Among 11 crystals of space group Fd-3m, which one comes to a refractive index of 1.8, within 0.1? To find out, PBEsol calculations are run in VASP, one crystal at a time.

Here are the band gaps of all candidates, taken from earlier calculations.

```
candidate	band gap (eV)
KAlO2	2.87
Si3N4	3.28
AlH3	2.96
AlTlO2	2.17
V2Cd2O7	1.45
Y2Ti2O7	2.83
La2Ti2O7	2.87
NaTaO3	2.75
Sc2Ti2O7	2.27
Lu2Si2O7	5.02
Yb2Ti2O7	2.60
```

Among crystals of space group Fd-3m, a larger band gap has mostly gone with a lower refractive index in earlier results. The search uses this to pick candidates.

First calculated: AlTlO2, giving 2.3. Too high, so a larger band gap is wanted next. AlH3, with 2.96 eV, gives 1.9. That matches the target 1.8 within the tolerance, and the search ends after two runs.